Target: a uniaxial stress of 5.16 GPa for TaWMo2N4 (P3m1), within 0.70 GPa. Setting varied: strain along [0001] under uniaxial stress. Method: PBEsol in VASP 6.6.1. Values are available at -1, -0.5, +0.5 and +1 %. Other settings have no entries.

First run: at +1 %, 7.28 GPa. The value so far is too high. Since more stretching needs more tensile stress, the next run uses -0.5 %. It gives -3.67 GPa. The last two runs give a linear estimate of about +0.71 %. The next run is at +0.5 %, the nearest available setting. It gives 3.69 GPa. There is no setting within the tolerance. The target, 5.16 GPa, lies between the results for +0.5 % and +1 %. No other setting falls between these two. Of the two, +0.5 % is closer, with 3.69 GPa. A linear estimate for the target is about +0.70 %.